# Searching crystals that contain silicon for a wanted volume per atom

Which of these 12 crystals that contain silicon has a volume per atom of 22.0 Å³, within 0.7 Å³? I calculated the volume per atom one candidate at a time with vdW-DF-C09 in SIESTA 5.4.2. Each candidate's mean atomic mass is already available. The list:

\begin{tabular}{lrr}
\hline
candidate & structure & mean atomic mass (u) \\
\hline
Mg3SiO & Pm-3m & 23 \\
Cd2Si & antifluorite & 84 \\
SiPbAs2 & R3m & 96 \\
Si3CO8 & C2/m & 19 \\
Si3Sn & P3m1 & 51 \\
Fe3Si & Cu3Au type & 49 \\
Sr2SiO4 & I4/mmm & 38 \\
Si2CO6 & C2 & 18 \\
SiGeO4 & Cmmm & 27 \\
CuSi2P3 & Imm2 & 35 \\
SiGePb & C2 & 103 \\
CoNiRuSi6 & P3m1 & 43 \\
\hline
\end{tabular}

The choice leans on earlier results for crystals that contain silicon, where a higher mean atomic mass has mostly meant a larger volume per atom.

1. Fe3Si goes first and comes out at 11.1 Å³.
2. Too low. Going to a higher mean atomic mass, I picked SiPbAs2 (96 u), which gives 28.9 Å³.
3. A linear estimate from the two most recent results suggests a mean atomic mass of approximately 78 u. The nearest remaining candidate is Cd2Si, with 84 u, which yields 21.8 Å³.

That is the one. Finished after three runs.